Search for the biaxial strain in the (0001) plane at which Ni4Si3Ge (R3) reaches a target density

The target is a density of 7.12 g/cm³ for Ni4Si3Ge (R3), with an accepted deviation of 0.01 g/cm³. The required biaxial strain in the (0001) plane is found from a series of r2SCAN calculations in the unnamed code. No setting other than -3.6, -2.4, -1.2 and 0 % can be used in a run.

The first run is made at 0 % and gives 7.05 g/cm³.

The value obtained so far is too low. Since stretching a crystal usually lowers its density, the next run is made with -1.2 %, which gives 7.13 g/cm³.

This result is accepted as within the tolerance, and the search is concluded.